The task is to find the biaxial strain in the (0001) plane at which the density of states near the Fermi level of MnNiP (P-62m) reaches 0.68 states/eV per atom, within 0.01 states/eV per atom. Calculations with PBE in VASP answer it. Settings are fixed in advance. They are -1.6, -0.8, 0, +0.8 and +1.6 %, and runs are possible at these only.

The first run is at 0 %. It gives 0.64 states/eV per atom. The value is too low. With only one run, the right direction is unclear. The second run, at +0.8 %, gives 0.68 states/eV per atom. This lies within the tolerance. The search took two runs.